Control of minimum direct gap in PbSbAsO6 (P312) by biaxial strain in the (0001) plane

The aim is to find the biaxial strain in the (0001) plane at which PbSbAsO6 (P312) has a minimum direct gap of 2.589 eV, within 0.040 eV. The minimum direct gap is calculated with r2SCAN in VASP 6.6.1. Structural relaxation was done separately, with PBEsol, before these calculations. Calculations are available only at -2.4, -1.2, 0, +1.2 and +2.4 %.

The search begins at 0 %, with a result of 2.822 eV. This exceeds the target. A second run at -1.2 % is needed to find the direction, and it gives 3.030 eV. A linear estimate from the last two runs places the target near +1.3 %. The closest setting that can be run is +1.2 %, and it gives 2.610 eV. This meets the target of 2.589 eV within the tolerance, and no further runs are needed.